Finding a target net spin moment per atom among crystals that contain nickel

Using r2SCAN+rVV10 in VASP, I calculate the net spin moment per atom of 10 crystals that contain nickel one by one until one comes to 1.20 μB, within 0.05 μB. For the structures themselves I relied on a prior relaxation with r2SCAN. Before starting, I list the density of states near the Fermi level of the candidates, which earlier calculations have already provided.

```
candidate,DOS within 0.2 eV of the Fermi level (states/eV per atom)
Co3NiRu (R3m),0.996
Al2Ni2Cu3Ag3 (Pm),0.485
FeNiPdPt (P2/m),0.697
FeNi2Pd (R3m),0.956
CoNiPdPt (P2/m),0.790
Al2Ni2Cu3Pt3 (Pm),0.526
Al4Co2Ni (Cm),0.367
La2CrNiO6 (Fm-3m),0.642
Y2NiO4 (I4/mmm),0.057
MnNiPdPt (P2/m),0.590
```

I choose the candidates using a trend from earlier results: among crystals that contain nickel, the net spin moment per atom is mostly larger where the density of states near the Fermi level is higher. I start with Al2Ni2Cu3Pt3. The calculation gives 0.16 μB. This is too low, so I take a crystal with a higher density of states near the Fermi level next: FeNi2Pd, whose density of states near the Fermi level is 0.956 states/eV per atom. It gives 1.21 μB. It matches the target of 1.20 μB within the tolerance, so this is the crystal I was looking for.